Matching a wanted electron affinity within films that contain selenium: a computational search

We search 11 films that contain selenium for one with an electron affinity of 5.3 eV (to within 0.1 eV), calculating candidates one by one with r2SCAN in the unnamed code.

From earlier calculations, the candidates have the following values of band gap.

```
candidate          crystal structure                    film  band gap (eV)
Ba2HfSe4(100)                 I4/mmm                  12.8 Å            1.0
Sn3TeSe3S2(110)                    –  8 Å, Te at the surface            0.6
TaInSe2S2(001)                P2_1/c                   6.3 Å            1.0
Pb7SeS6(110)                    C2/m                   8.3 Å            1.4
ZnGaAgSe3(010)                    Cm                   4.0 Å            2.3
Zn2BeTeSe2(11-20)               P3m1                   9.9 Å            2.5
Mg2Zn2HgSe5(100)               I-4m2                   6.2 Å            1.8
Be3CdSeS3(11-20)                 R3m                   7.2 Å            2.7
BeAg2SnSe4(100)                  I-4                   5.9 Å            0.2
KNaSe(110)              half-Heusler                   7.7 Å            2.2
MgCdSe2(11-20)                   R3m                   8.6 Å            2.5
```

Among films that contain selenium, a larger band gap has mostly gone with a smaller electron affinity in earlier results. We use this to pick candidates. The first result, for Be3CdSeS3(11-20), is 3.2 eV. Since the value falls short, we try Ba2HfSe4(100), whose band gap is smaller at 1.0 eV. It gives 3.6 eV. The value is too low, and BeAg2SnSe4(100), having a smaller band gap of 0.2 eV, is therefore examined. It gives 5.3 eV. With this result the crystal meets the target of 5.3 eV, and we stop after three runs.